Tuning the work function of TaWS4 (single layer) by biaxial strain in its plane

This search aimed to find the biaxial strain in its plane that brings the work function of TaWS4 (single layer) to 6.014 eV, within 0.007 eV. All runs used PBEsol in the unnamed plane-wave code. Runs were only possible at 0, +1.5, +3 and +4.5 %.

The first run, at 0 %, gave 5.871 eV. After the first run at the end of the range gave too low a value, the only settings left were on one side of it. We ran +3 % next. The result was 5.969 eV.

Drawing a straight line through the last two results put the target near +4.4 %. The closest setting we could use was +4.5 %. It gave 6.011 eV. This was within the tolerance, so the search ended after three runs.